The task is to find the pressure at which AlSb (zinc blende) has an elastic constant C11 of 96.42 GPa, within 1.00 GPa, using PBEsol in Quantum ESPRESSO. The choice is limited to 0, 2, 4 and 6 GPa, since runs are possible only there.

A first run at 6 GPa yields 103.84 GPa. At the first setting, which lies at one end of those available, the value is too high. It follows that the next candidate is 2 GPa. This run gives 88.89 GPa.

The last two runs, joined by a straight line, point to about 4.0 GPa. At 4 GPa, the nearest available setting, the value is 96.54 GPa. This is within the tolerance, so the search ends after three runs.